Dependence of the effective hole mass of AlGaO3 (C2/m) on strain along [100] under uniaxial stress

At which strain along [100] under uniaxial stress does the effective hole mass of AlGaO3 (C2/m) equal 4.03 mₑ, within 0.04 mₑ? PBEsol calculations in the unnamed code are used to answer this. Runs are available at -1.6, -0.8, 0 and +0.8 % and at no intermediate or further settings.

The first run, at −1.6 %, gives 3.50 mₑ. With the first run at the edge of the range giving too low a value, the search could only move in one direction. −0.8 % was therefore used next and gave 4.02 mₑ. Since this is close enough to 4.03 mₑ, the search is complete.